Using HSE03 in VASP 6.6.1, we calculate the minimum direct gap of 13 crystals with the rock-salt structure one by one until one reaches 3.34 eV within 0.20 eV. Structures come from an earlier relaxation with PBEsol. Each candidate's mean atomic mass is known beforehand:

```
candidate,mean atomic mass (u)
NaBr,51.45
CsH,66.96
GaN,41.87
KH,20.05
RbH,43.24
LiCl,21.20
BaS,84.70
GeTe,100.11
PbS,119.63
LiH,3.97
SrS,59.84
YN,51.46
SrO,51.81
```

For crystals with the rock-salt structure, earlier results link a higher mean atomic mass mostly to a smaller minimum direct gap. The next candidate is chosen accordingly.

Run 1, NaBr: 5.21 eV. Above target. The next candidate, CsH, has a higher mean atomic mass of 66.96 u and gives 2.93 eV. A straight line through the last two results puts the target at a mean atomic mass of about 64.17 u. Of the remaining candidates, SrS comes nearest (59.84 u) and gives 3.70 eV. The search has ended without a match. The results so far and the search rule put the wanted mean atomic mass between 59.84 u and 66.96 u, but no untried candidate falls in that range. The closest result came from SrS, with 3.70 eV.